Calculations with PET-OMAD-S+D3(BJ), carried out in UPET, are used to find the share of In replaced by Al at which YIn3N4 (R-3m) has a mean nearest-neighbour distance of 2.20 Å, to within 0.01 Å. At settings other than 0, 33.3, 50, 83.3 and 100 %, no runs could be done.

A first run is made at 0 %. It gives 2.33 Å. Since the search began at an end of the range and the result there is too high, only one side of the range is left to examine. The calculation at 33.3 % gives 2.24 Å. A straight line through the last two runs reaches the target at about 48 %. The nearest available setting is 50 %, which gives 2.20 Å. Since this value satisfies the tolerance, the search terminates after three runs.

All runs of this section are collected in the following table in chronological order.

```
share replaced (%),mean nearest-neighbour distance (Å)
0,2.33
33.3,2.24
50,2.20
```